The question addressed was at which pressure the mean nearest-neighbour distance of HfNiSi (half-Heusler) attains 2.482 Å, within 0.004 Å. It was answered by PBE calculations performed with CP2K 2026.2. The accessible settings are restricted to 0, 4, 8 and 16 GPa, and no runs are possible at any other value.

The first run, at 0 GPa, gave 2.504 Å. So far the result is too high. It is known that pressure usually brings the atoms closer together. Accordingly, 8 GPa is chosen as the next setting, and 2.465 Å is obtained. According to a straight line through the last two runs, the target lies at about 4.5 GPa. The closest setting available, 4 GPa, gave 2.483 Å. The target of 2.482 Å is thus met within the tolerance, and the search is ended after three runs.

The runs are summarized below in chronological order.

```
pressure (GPa)  mean nearest-neighbour distance (Å)
0                                             2.504
8                                             2.465
4                                             2.483
```